Target: a lattice parameter c of 17.493 Å for Si3GeSn2 (I-4m2), tolerance 0.010 Å. Variable: pressure. Calculations: GFN1-xTB in tblite 0.8.0. Runs are available only at the following settings: 0, 1, 2 and 3 GPa.

Starting at 0 GPa, the calculation gives 17.573 Å. Status: too high. Because pressure usually shortens the lattice parameters, the search moves to 1 GPa, which yields 17.492 Å. The target of 17.493 Å is met within tolerance, and the search stops here. Interpolation between the runs puts exactly 17.493 Å at about 0.99 GPa.